**Locating a crystal with a set band gap among films that contain lithium**

This report covers a search among 8 films that contain lithium for a band gap of 3.653 eV within 0.100 eV. Each candidate is calculated separately with r2SCAN in the unnamed code.

Starting point: mean nearest-neighbour distance per candidate, from earlier calculations.

| candidate | crystal structure | film | mean nearest-neighbour distance (Å) |
|---|---|---|---|
| Li2Mg(100) | Cmcm | 12.2 Å | 2.872 |
| LiAg(110) | CsCl type | 6.7 Å | 2.656 |
| Li2MgZrO4(100) | I-4m2 | 10.5 Å | 2.057 |
| CaLi2SiO4(100) | I-42m | 10.0 Å | 1.788 |
| NaLi2Sc3N3Cl3(010) | Cm | 5.0 Å | 2.079 |
| Li5NCl2(11-20) | R-3m | 7.2 Å | 2.091 |
| Li4CuAuSb2(11-20) | R3m | 11.3 Å | 2.639 |
| LiAl3(111) | Cu3Au type | 16.3 Å | 2.789 |

For films that contain lithium, earlier results link a larger mean nearest-neighbour distance to a mostly smaller band gap. The next candidate is chosen on that basis.

First candidate: Li5NCl2(11-20). Calculated band gap: 2.029 eV. The value falls short of the target. Next is CaLi2SiO4(100), which has a smaller mean nearest-neighbour distance (1.788 Å). Result: 4.418 eV. The result is too high. Li2MgZrO4(100), with a larger mean nearest-neighbour distance (2.057 Å), follows and gives 3.611 eV. The value agrees with 3.653 eV within tolerance, which identifies this crystal as the one being searched for.